## Choice of pressure for a target Grüneisen parameter in InI (Cmcm)

Task: find the pressure that brings the Grüneisen parameter of InI (Cmcm) to 1.884 (tolerance 0.010). Method: PBEsol, program: VASP. The set of settings for which results can be obtained is limited to 0, 1, 2, 3 and 4 GPa.

First run: 0 GPa, result 2.127. The first run used a setting at one end of the range, and its value was too high. Only settings on one side remain, so the next run uses 1 GPa. It gives 1.970.

Fitting a straight line to the last two runs gives roughly 1.5 GPa. The closest setting is 2 GPa, where the value is 1.905. Not yet far enough. Continuing to 3 GPa yields 1.847. Result: no setting is within the tolerance. The target 1.884 is bracketed by the neighbours 2 GPa and 3 GPa, but both miss it. Closest: 2 GPa, with 1.905. Linear estimate for the target: about 2.4 GPa.